The task is to find, among 11 films that contain oxygen, a crystal with an ionisation energy of 6.401 eV, to within 0.100 eV. Each candidate is calculated separately with optB88-vdW in SIESTA. The crystal structures were relaxed with r2SCAN before these calculations. Known values of the band gap from earlier calculations are given for all candidates in the table below.

| candidate | crystal structure | film | band gap (eV) |
|---|---|---|---|
| NbNiO4(001) | P2/c | 5.0 Å | 0.258 |
| LaZnSbO(100) | P4/nmm | 6.3 Å | 0.283 |
| TaInO4(001) | P2/c | 10.4 Å | 2.664 |
| Y2O3(0001) | P-3m1 | 11.6 Å | 4.249 |
| Ba2MgSO6(110) | Fm-3m | 8.2 Å | 1.136 |
| Al4CO4(110) | Cmc2_1 | 9.6 Å | 0.166 |
| MgZnO2(010) | Pmc2_1 | 16.8 Å | 1.844 |
| TaNO(001) | C2/m | 12.8 Å | 1.709 |
| Sr2TiSnO6(100) | P4/mbm | 8.5 Å | 2.203 |
| YClO(100) | P4/nmm | 3.9 Å | 5.176 |
| MgHf2O5(001) | Cmcm | 15.5 Å | 3.860 |

Among films that contain oxygen, a larger band gap has mostly gone with a higher ionisation energy in earlier results. The search uses this to choose candidates.

For YClO(100), the first candidate, the calculation gives 7.381 eV. We need a lower value and therefore a smaller band gap. The next candidate, Y2O3(0001) (4.249 eV), yields 6.449 eV. This is the crystal the search was looking for.